The aim is to find, among 9 crystals that contain titanium, one with a formation energy of -0.5666 eV/atom (tolerance 0.0800 eV/atom). Candidates are calculated one by one using r2SCAN in VASP. The table below lists the mean nearest-neighbour distance of each candidate, taken from earlier calculations.

```
candidate,structure,mean nearest-neighbour distance (Å)
Ti3Se4,C2/m,2.5868
ZrTiTaNiSi4,Pm,2.4077
ZrTiPb2O6,P4mm,2.0427
HfTi2MoSi4,Pmmm,2.5849
HfTiV2Mo8,Pmm2,2.7344
ZrHfTi2N4,Cccm,2.1786
ZrTiSiGe,Pmmm,2.6851
Ti3Cu5Mo2,P3m1,2.6308
Ti3Rh,Cu3Au type,2.8247
```

Earlier results for crystals that contain titanium show that those with a larger mean nearest-neighbour distance mostly have a higher formation energy, and this guided the choice of candidates.

The search begins with Ti3Rh, whose formation energy comes out at -0.2975 eV/atom.

To bring the value down, a candidate with a smaller mean nearest-neighbour distance is needed. HfTiV2Mo8, whose mean nearest-neighbour distance is 2.7344 Å, gives 0.1411 eV/atom.

Against expectation, HfTiV2Mo8 took the result away from the target. Clearly more than mean nearest-neighbour distance is involved. The search proceeds with the remaining candidates. As the result exceeds the target, the next candidate has a smaller mean nearest-neighbour distance. HfTi2MoSi4 (2.5849 Å) yields -0.3716 eV/atom.

Too high. Moving to a smaller mean nearest-neighbour distance, the search takes ZrTiTaNiSi4, at 2.4077 Å, which returns -0.5141 eV/atom.

The search ends with this crystal, whose result is within the tolerance.